A search was made for the share of Ga replaced by Al that brought the lattice parameter c of Ga2PbO4 (Ama2) to 5.24 Å, within 0.01 Å, using calculations with SevenNet-l3i5 in SevenNet. Only the settings 0, 25, 50, 75 and 100 % were accessible to the calculations.

The initial setting was 25 %, for which 5.30 Å was obtained.

Being too high, the result called for a second run, since one run alone did not indicate the direction. At 50 %, the value was 5.25 Å.

This value satisfied the tolerance set for the target, and the search finished after two runs in total.